# Matching a desired density among crystals that contain oxygen

This search aims to find which of 15 crystals that contain oxygen reaches a density of 6.051 g/cm³, to within 0.200 g/cm³. The calculations use HSE06 in VASP, one crystal after another. The mean atomic mass of all candidates is already available and is shown below.

```
candidate         structure  mean atomic mass (u)
SrBiO3                 C2/m                    69
BaNiO2                 Cmcm                    57
Zn2SiO4               I-42d                    32
KTlO                   C2/m                    86
LaTaO4               Cmc2_1                    64
GeO2                 P3_221                    35
SrTiO3     cubic perovskite                    37
LaCuO2                 R-3m                    59
KInO2                  R-3m                    46
SnSiO4                  I-4                    35
CaAlAsO              P6_3mc                    39
MgO2                   Pa-3                    19
SrCaO2                 R-3m                    40
TeO2               P4_12_12                    53
Ti2SnPbO6              I4mm                    52
```

In earlier calculations on crystals that contain oxygen, a higher mean atomic mass has mostly been accompanied by a higher density, which gives the search a sensible direction.

For Zn2SiO4, the first crystal tried, the result is 4.614 g/cm³. The result falls short, which calls for a crystal with a higher mean atomic mass. The choice falls on KInO2, at 46 u, and the calculation gives 4.570 g/cm³. KInO2 breaks the rule of thumb by moving away from the target, so more than the mean atomic mass must be at work. The search continues nonetheless. Since the value is below the target, the search moves to a crystal with a higher mean atomic mass, namely LaTaO4 (64 u), which gives 7.765 g/cm³. On a linear estimate from the last two results, the target lies at a mean atomic mass near 54 u. TeO2, with 53 u, is the closest of the remaining crystals and gives 5.843 g/cm³. Being too low, the result points towards a higher mean atomic mass, so BaNiO2 is tried next. Its mean atomic mass is 57 u, and it yields 6.016 g/cm³. That is within the tolerance, so this crystal is the one the search was looking for, found after five runs.